The question addressed here is which biaxial strain in the (001) plane gives CoNiPt2 (Pmmm) a density of 16.950 g/cm³, to within 0.040 g/cm³. Runs are carried out with PBEsol in Quantum ESPRESSO. The available runs are restricted to -4.5, -3, -1.5 and 0 %.

The search begins at 0 %, where the value is 16.380 g/cm³. It is known that stretching a crystal usually lowers its density. With the present value too low, the search therefore moves to -1.5 %, which returns 16.685 g/cm³. On a linear estimate from the two most recent runs, the target lies near -2.8 %. A run at -3 %, the nearest available setting, gives 16.952 g/cm³. The search therefore stops at -3 %, where the value of 16.952 g/cm³ meets the target of 16.950 g/cm³. In all, three runs were needed.

For reference, the runs are summarised below in the sequence in which they were made.

\begin{tabular}{lr}
\hline
strain (\%) & density (g/cm³) \\
\hline
0 & 16.380 \\
-1.5 & 16.685 \\
-3 & 16.952 \\
\hline
\end{tabular}